We want the uniaxial strain along y at which Ti (P6/mmm) has a volume per atom of 17.38 Å³, to within 0.05 Å³, and we find it with r2SCAN calculations in the unnamed code. Only -2.85, 0, +1.98 and +2.79 % are available as settings for the runs.

The first run, at 0 %, gives 17.03 Å³. Physics gives a clear hint here, since stretching a crystal usually gives it more volume. As the value so far is too low, the next step is +2.79 %, which yields 17.50 Å³. A straight line through the last two runs reaches the target at about +2.08 %. The nearest available setting is +1.98 %, which gives 17.36 Å³. This meets the target of 17.38 Å³ within the tolerance, so no further runs are needed. In all, the search took three runs.